Matching a required band gap within crystals that contain sulfur

The band gap is to be calculated, candidate by candidate, for 11 crystals that contain sulfur until one matches 1.69 eV within 0.10 eV. All runs use mBJ in VASP. Before the calculations, each crystal structure was relaxed with PBEsol.

Known values of mean atomic mass for the candidates are as follows.

\begin{tabular}{lrr}
\hline
candidate & structure & mean atomic mass (u) \\
\hline
Zn4CdS5 & I-4m2 & 53.4 \\
CoCu2SnS4 & Fmm2 & 54.1 \\
ZrS2 & P2\_1/c & 51.8 \\
NaNbS3 & R3c & 42.4 \\
ZrHfTi2S8 & Pm & 51.8 \\
AlGaCdS4 & I-4 & 48.2 \\
Cd2Sn2SeS3 & Cm & 79.7 \\
ZnS & wurtzite & 48.7 \\
CsAgP2S6 & Imm2 & 49.5 \\
ScAgS2 & R3m & 54.2 \\
Hg2SeS & P3m1 & 128.1 \\
\hline
\end{tabular}

The choice of the next candidate follows a trend seen in earlier results for crystals that contain sulfur: a higher mean atomic mass mostly accompanies a smaller band gap.

Starting with ZrHfTi2S8, we obtain a band gap of 1.12 eV.

To raise the result, the search moves to a lower mean atomic mass with AlGaCdS4 (48.2 u), which gives 3.72 eV.

The value is too high. Next comes CsAgP2S6, with a higher mean atomic mass of 49.5 u, giving 1.66 eV.

The search concludes with this crystal, which matches the target.